### Searching crystals of two elements for a target maximum zone-centre phonon frequency without LO shift

Among 11 crystals of two elements, we look for a maximum zone-centre phonon frequency without LO shift of 438.1 cm⁻¹, within 20.0 cm⁻¹. One candidate at a time, PBEsol calculations in SIESTA 5.4.2 give the maximum zone-centre phonon frequency without LO shift. We start from the mean nearest-neighbour distance of each candidate, which earlier calculations provide. These values appear in the table below.

| candidate | mean nearest-neighbour distance (Å) |
|---|---|
| SnTe (rock salt) | 3.1555 |
| RuS2 (Pa-3) | 2.2566 |
| LuB2 (P6/mmm) | 2.1053 |
| La2O3 (P-3m1) | 2.4265 |
| ReB2 (P6_3/mmc) | 1.9598 |
| TaAl3 (I4/mmm) | 2.7085 |
| HfPb (CsCl type) | 3.0997 |
| Mg3Pd (Cu3Au type) | 2.9485 |
| NaSb (Fd-3m) | 3.2887 |
| SiSn (Pmma) | 2.5240 |
| CdPb (WC type) | 3.2905 |

Among crystals of two elements, a larger mean nearest-neighbour distance mostly goes with a lower maximum zone-centre phonon frequency without LO shift, according to earlier results. This guides which candidate we try.

We begin with SnTe and obtain a maximum zone-centre phonon frequency without LO shift of 34.7 cm⁻¹. We need a higher result, so we take La2O3, with a smaller mean nearest-neighbour distance of 2.4265 Å. The calculation gives 440.6 cm⁻¹. That hits the target: La2O3 gives 440.6 cm⁻¹, and the search ends after two runs.